# A survey of crystals that contain hafnium for a target band gap

Which of 14 crystals that contain hafnium attains a band gap of 2.53 eV, within a tolerance of 0.20 eV? Candidates are calculated in turn, at the r2SCAN level in VASP 6.6.1. The crystal structures had previously been relaxed with PBE. The following table lists the known mean atomic mass of all candidates.

| candidate | structure | mean atomic mass (u) |
|---|---|---|
| HfTiPb2O6 | Amm2 | 74 |
| Zr2HfVN4 | Pmm2 | 58 |
| ZrHfSi2O8 | I-4m2 | 38 |
| ZrHfGe2O8 | I-4m2 | 45 |
| Hf2Ti3Mo3N8 | Pm | 56 |
| CaHfO3 | cubic perovskite | 53 |
| Sr2ZrHfO6 | Amm2 | 54 |
| Zr3Hf2Se10 | C2/m | 95 |
| HfCd2SnO6 | I4/m | 62 |
| HfVW | Imma | 138 |
| Hf2TaVSi4 | Pmmm | 88 |
| ZrHf3Se8 | Immm | 105 |
| HfSiCN | P4/mmm | 58 |
| Hf3SnO8 | I-42m | 65 |

In earlier results for crystals that contain hafnium, the mean atomic masses and band gaps have mostly moved in opposite directions, a higher mean atomic mass usually meaning a smaller band gap. The selection follows this pattern.

The first candidate is ZrHfGe2O8, whose band gap comes out at 4.61 eV. Being too high, the result points towards a higher mean atomic mass. The choice falls on Hf3SnO8 (65 u), which gives 4.15 eV. A linear estimate places the target at a mean atomic mass of about 135 u, and the remaining candidate nearest to it is HfVW, whose mean atomic mass is 138 u. Its result is 0.00 eV. A straight line through the last two results puts the target at a mean atomic mass of about 93 u. Of the remaining candidates, Zr3Hf2Se10 comes nearest (95 u), and it gives 0.00 eV. The next candidate, HfTiPb2O6, has a lower mean atomic mass, namely 74 u, since the last result was too low. Its value is 2.67 eV. The target of 2.53 eV is matched to within the tolerance, and the search among the crystals stops here.